# Finding the share of Pt replaced by Ni that gives Pt4Si3Ge (Pm) a chosen lattice parameter a

To find the share of Pt replaced by Ni at which Pt4Si3Ge (Pm) has a lattice parameter a of 5.48 Å within 0.02 Å, runs at several settings are calculated with PBE in VASP. Calculations are available only at 0, 25, 50, 75 and 100 %.

The search begins at 75 %, which gives 5.33 Å. Too low so far. A second run at 100 % is needed to see which way to go, and it gives 5.25 Å.

A linear estimate from the two latest runs gives about 28 %. Running at 25 %, the closest available setting, yields 5.55 Å. On a straight line through the last two runs, the target falls at roughly 42 %. The next run is therefore at 50 %, which gives 5.47 Å. This meets the target of 5.48 Å within the tolerance, which ends the search.